The search looks among 10 crystals of the Cu3Au type for one with a Debye temperature of 218.7 K ± 20.0 K. Candidates are calculated one by one with PBE in CP2K 2026.2.

The mean atomic mass of each candidate, known beforehand, is listed here.

```
candidate	mean atomic mass (u)
TiAl3	32
ZrAl3	43
Rh3Ru	102
RhRu3	102
TaRh3	122
LaIn3	121
LaPb3	190
Zn3Au	98
YIn3	108
HfAl3	65
```

For crystals of the Cu3Au type, earlier results indicate that the Debye temperature is mostly lower where the mean atomic mass is higher. The choice of candidates follows this trend.

For HfAl3, the first candidate, the Debye temperature comes out at 403.5 K.

Since the value is above the target, the next candidate has a higher mean atomic mass: LaIn3 at 121 u, giving 211.6 K.

This crystal fits the requirement within the tolerance, which completes the search after two runs.